## The formation energy of crystals that contain vanadium: a targeted screening

The task is to find, among 12 crystals that contain vanadium, a crystal with a formation energy of -0.619 eV/atom to within 0.070 eV/atom. Each candidate is calculated in turn with r2SCAN in the unnamed code.

The table below gives the mean nearest-neighbour distance of each candidate, taken from earlier calculations.

| candidate | mean nearest-neighbour distance (Å) |
|---|---|
| TaVSi (P3m1) | 2.4727 |
| ZrVRu (P-62m) | 2.5940 |
| V2In (I4/mmm) | 2.6248 |
| VSiO2 (R-3m) | 1.8424 |
| ZrVMo2 (P2/m) | 2.6723 |
| V3Ni (Pm-3n) | 2.3861 |
| Ta2NbVC2 (P3m1) | 2.1429 |
| Hf3VN4 (Pmmm) | 2.2216 |
| Ta3Nb4VC5N3 (Cm) | 2.1890 |
| NbV4N5 (R-3m) | 2.0687 |
| NbV3 (P4/mmm) | 2.6613 |
| VB2 (P6/mmm) | 1.9121 |

Earlier results for crystals that contain vanadium show that those with a larger mean nearest-neighbour distance mostly have a higher formation energy, and this guided the choice of candidates. Starting with V3Ni, the calculated formation energy is -0.168 eV/atom. To bring the result down, we choose a crystal with a smaller mean nearest-neighbour distance, Ta3Nb4VC5N3 at 2.1890 Å, which gives -0.665 eV/atom. Since this result lies within the tolerance, the crystal is the one sought, and no further candidates were needed.